Among 10 crystals that contain hafnium, we looked for a formation energy of -0.827 eV/atom to within 0.100 eV/atom, calculating one candidate at a time with PBE in GPAW.

Each candidate's mean nearest-neighbour distance had been calculated earlier. These values are given below.

```json
[
  {"candidate": "HfRhGe (P-62m)", "mean nearest-neighbour distance (Å)": 2.63},
  {"candidate": "Hf2Nb4C5 (C2)", "mean nearest-neighbour distance (Å)": 2.17},
  {"candidate": "ZrHfPb2O6 (P4/mmm)", "mean nearest-neighbour distance (Å)": 2.26},
  {"candidate": "HfGe2SnO8 (I-4)", "mean nearest-neighbour distance (Å)": 1.86},
  {"candidate": "Hf2Si2Ge3C (Fmm2)", "mean nearest-neighbour distance (Å)": 2.23},
  {"candidate": "HfPbO3 (Amm2)", "mean nearest-neighbour distance (Å)": 2.12},
  {"candidate": "BaSc2HfO6 (P4/mmm)", "mean nearest-neighbour distance (Å)": 2.15},
  {"candidate": "Ba2HfPbO6 (P4/mmm)", "mean nearest-neighbour distance (Å)": 2.29},
  {"candidate": "HfTaV4 (R-3m)", "mean nearest-neighbour distance (Å)": 2.67},
  {"candidate": "HfTaSiGe (Pmmm)", "mean nearest-neighbour distance (Å)": 2.67}
]
```

Earlier results for crystals that contain hafnium showed that those with a larger mean nearest-neighbour distance mostly have a higher formation energy. This guided the choice of candidates.

1. First calculated was Ba2HfPbO6, with a formation energy of -2.482 eV/atom.
2. This was too low, so a crystal with a larger mean nearest-neighbour distance came next: HfTaSiGe, whose mean nearest-neighbour distance is 2.67 Å. It gave -0.303 eV/atom.
3. Joining the last two results by a straight line gave a mean nearest-neighbour distance of about 2.58 Å. We took HfRhGe, the nearest remaining candidate at 2.63 Å, and got -0.856 eV/atom.

This crystal met -0.827 eV/atom, which ended the search after three runs.